Among 13 crystals that contain gallium, we seek one with a band gap of 0.818 eV, allowing a deviation of 0.060 eV. Each candidate is calculated separately with rSCAN, using GPAW. The calculations start from crystal structures that had previously been relaxed with r2SCAN.

The known mean atomic masses of the candidates are given in the table that follows.

```
candidate	structure	mean atomic mass (u)
Al5Ga3As8	P3m1	58.97
Ga2AsN	P-4m2	57.09
GaIn5P6	P3m1	69.14
GaGePbH	P3m1	87.64
ScGa2In3N6	C2/m	51.08
Sc2GaIn3N6	Cm	49.01
GaIn2As2N	I-4m2	77.20
AlGa3As3P	Cm	61.49
Ga4BiSbAsP	Cm	89.44
AlGa4Sb2As3	Cm	77.42
Sc5GaN6	P-6m2	31.55
BaAlGa	P-6m2	78.01
Ga5As2P3	C2	59.14
```

Among crystals that contain gallium, earlier results indicate that a higher mean atomic mass mostly goes with a smaller band gap, so the search was steered by the mean atomic mass of each candidate.

The first candidate is ScGa2In3N6, which gives 1.460 eV. The result is too high. A crystal with a higher mean atomic mass is chosen next, namely GaIn5P6, with 69.14 u, and the calculation gives 0.813 eV. This crystal is the one that was looked for, and the search stopped here.